At what biaxial strain in the (001) plane does NiIrSi2 (Pmn2_1) reach a mean nearest-neighbour distance of 2.359 Å, within 0.002 Å? Calculations with PBE in GPAW can answer that, as follows. Only the following settings can be run: -3, -1.5, 0, +1.5 and +3 %.

Starting at 0 %, the calculation gives 2.370 Å.

The value so far is too high. Since stretching a crystal usually moves its atoms apart, the next setting to try is -3 %, which gives 2.352 Å.

From a straight line through the two most recent results, the target should be at about -1.8 %. The run at -1.5 %, as close as possible to that, gives 2.360 Å.

This result is close enough to 2.359 Å, and the search ends after three runs.